## Adjusting the pressure to reach a target lattice parameter c in PdPb2 (I4/mcm)

Here we search for the pressure that gives PdPb2 (I4/mcm) a lattice parameter c of 5.858 Å, to within 0.003 Å. The calculations are done with MACE-MPA-0, using MACE. Before we look for an answer, keep in mind that calculations can only be run at a fixed set of settings, namely 0, 0.5, 1 and 1.5 GPa.

To start, we run the calculation at 0 GPa. It gives 5.878 Å.

At this point the result is too high. Here a basic fact helps us: pressure usually shortens the lattice parameters. Following it, we choose 0.5 GPa for the next run and obtain 5.859 Å. This is within the tolerance, so we stop. In total the search needed two runs.